# Target electron affinity for CdTe (zinc blende): search over thickness of a film with (110) faces

At which thickness of a film with (110) faces does the electron affinity of CdTe (zinc blende) come to 3.69 eV, within 0.03 eV? Calculations with HSE06@PBE in GPAW are used to answer this. The calculations used structures previously relaxed with PBE. Runs can be performed at 4.7, 7, 9.4 and 11.7 Å, and at no other setting.

Starting at 11.7 Å, the calculation returns 3.79 eV.
The first run used the extreme setting at one end of the available range, and its value was already too high. Only settings on one side of it could therefore bring the value down, and the next run used 9.4 Å, which gave 3.69 eV.
The deviation from the target is within the tolerance. The search therefore ends.